We seek the biaxial strain in the (001) plane at which Si (diamond) has a strain normal to the plane of −1.54 %, to within 0.20 %, and determine it with PBEsol calculations in Quantum ESPRESSO. For this question the available settings are -2, -1, +1 and +2 %, and the answer must be drawn from among them.

Starting at +1 %, we find −0.80 %. It helps here to recall that a crystal that is stretched in a plane usually gets thinner across it. The value obtained so far is too high, so the next run uses +2 %, on the side this indicates, and yields −1.61 %. The target of −1.54 % is thus met within the tolerance, and the search ends. An interpolation between the runs places the exact value of −1.54 % at about +1.91 %.